At which pressure does the band gap of PbS (rock salt) reach 0.518 eV, within 0.010 eV? I answer this question with r2SCAN calculations in VASP 6.6.1. I can only run the calculation at the following settings: 0, 1.5, 3 and 4.5 GPa.

At 0 GPa the calculation gives 0.703 eV.

My first run used a setting at the end of the range, and its value came out too high. Only settings on one side remain, so I try 3 GPa next, which gives 0.520 eV. That is close enough to the target of 0.518 eV, and I stop after two runs.